Goal: among 9 crystals that contain tin, one with a mean nearest-neighbour distance of 1.69 Å, within 0.02 Å. Candidates run one by one with PET-MAD-S 1.6 in UPET.

The candidates, with mean atomic mass as already known:

```json
[
  {"candidate": "ZrHf2SnS8 (C2/m)", "mean atomic mass (u)": 68.6},
  {"candidate": "SnSiO4 (Pmma)", "mean atomic mass (u)": 35.1},
  {"candidate": "Si21GeSn2 (Cmm2)", "mean atomic mass (u)": 37.5},
  {"candidate": "Ir5Sn7 (I4mm)", "mean atomic mass (u)": 149.3},
  {"candidate": "GeSnPb2 (P3m1)", "mean atomic mass (u)": 151.4},
  {"candidate": "Mg6SiGeSn (Imm2)", "mean atomic mass (u)": 40.6},
  {"candidate": "SiSn3 (Imm2)", "mean atomic mass (u)": 96.1},
  {"candidate": "HfSnS4 (Imma)", "mean atomic mass (u)": 70.9},
  {"candidate": "CdAg2SnSe2S2 (Fmm2)", "mean atomic mass (u)": 83.6}
]
```

Earlier results for crystals that contain tin show that those with a higher mean atomic mass mostly have a larger mean nearest-neighbour distance. This guides the choice.

First candidate: Mg6SiGeSn, mean nearest-neighbour distance 2.77 Å. This is too high, so a crystal with a lower mean atomic mass is taken next: SnSiO4, whose mean atomic mass is 35.1 u. It gives 1.70 Å. It is within tolerance, so this is the crystal sought.